Looking through crystals that contain barium for a given shear modulus

This entry records a search among 12 crystals that contain barium for a shear modulus of 23 GPa, within 3 GPa. I run SevenNet-0 in SevenNet for one candidate at a time. From earlier calculations I already have the formation energy for every candidate, listed below.

```
candidate      structure  formation energy (eV/atom)
Ba2ZnS3              P-6                     -1.4873
BaCaHf2O6           Pmm2                     -3.3610
Ba3ZrNb2O9          Cmmm                     -2.9442
Ba2NbSnO6          Fm-3m                     -2.5028
BaLaAlO4            I4mm                     -3.0813
BaTiO2               R3m                     -2.2878
Ba2TaSbO6         P4/mmm                     -2.5074
BaCuAgO2            C2/c                     -1.2823
Ba4ZrHfTi2O12     I4/mmm                     -3.2279
BaGe2PbO6         P4/mmm                     -1.7292
BaRu2SnO6           Imm2                     -1.3976
Ba4ZrSn3O12        Im-3m                     -2.5057
```

The choice is guided by earlier results for crystals that contain barium, where a higher formation energy has mostly come with a lower shear modulus.

Starting with Ba4ZrSn3O12, I obtain a shear modulus of 84 GPa. The result is too high. Next is BaCuAgO2, whose formation energy is higher at -1.2823 eV/atom, and it gives 22 GPa. So this is the one, found after two runs.